Using Quantum ESPRESSO at the PBEsol level, we searched for the biaxial strain in the (0001) plane giving B2SbP (R3m) a density of 4.862 g/cm³, within 0.010 g/cm³. The settings open to us are limited to 0, +1, +2 and +3 %.

Starting at 0 %, we obtain 4.952 g/cm³. Because stretching a crystal usually lowers its density, a result that is too high calls for a move towards +2 %. That run gives 4.784 g/cm³. Linearly, the target should lie near +1.1 %. The closest setting available is +1 %, and it gives 4.867 g/cm³. Close enough to 4.862 g/cm³, so the search is complete.